## How to set the biaxial strain in the (001) plane so that CeO2 (fluorite) reaches a chosen density

The question is at which biaxial strain in the (001) plane the density of CeO2 (fluorite) reaches 7.12 g/cm³, within 0.01 g/cm³. I answered it with PBEsol calculations in VASP 6.6.1. Only the following settings are available for the runs: 0, +0.75, +1.5 and +2.25 %.

Starting at 0 %, the run gives 7.27 g/cm³.

The value so far is too high. Since stretching a crystal usually lowers its density, the next setting to try is +1.5 %, and that gives 7.12 g/cm³.

That meets the target within the tolerance, and the search ends here.